Uniaxial stress of CsSnBr3 (cubic perovskite) as a function of strain along [110] under uniaxial stress

Aim: find the strain along [110] under uniaxial stress at which CsSnBr3 (cubic perovskite) has a uniaxial stress of 0.330 GPa, within 0.030 GPa. Method: PBE+D3(BJ), run in VASP. The available settings are -2, -1, +1 and +2 %, and no others.

A first run is made at +1 %. It gives 0.172 GPa.
So far the result is too low. It is known that more stretching needs more tensile stress. The search therefore moves to +2 %, which gives 0.346 GPa.
This lies close enough to the target of 0.330 GPa, and the search stops after two runs.
Interpolated between runs, the value would be exactly 0.330 GPa at about +1.91 %.